### Finding the pressure that gives CoAgPtRu (Pmmm) a set maximum atomic spin moment

Which pressure gives CoAgPtRu (Pmmm) a maximum atomic spin moment of 1.674 μB, within 0.009 μB? Runs with PBEsol in VASP 6.6.1 settle it. Only 0, 1.5, 3 and 4.5 GPa are available as settings for the runs.

The run at 0 GPa comes first and returns 1.734 μB.

Since the first run, at an extreme setting, came out too high, the search can only move in one direction. 3 GPa is next and yields 1.650 μB.

From a straight line through the last two points, the target lies at about 2.1 GPa. At 1.5 GPa, the nearest available setting, the run gives 1.693 μB.

The search ends without a match. 1.5 GPa and 3 GPa are adjacent settings whose results bracket 1.674 μB, but neither is within the tolerance. Closest: 1.5 GPa, giving 1.693 μB. A straight line between the two reaches the target near 2.2 GPa.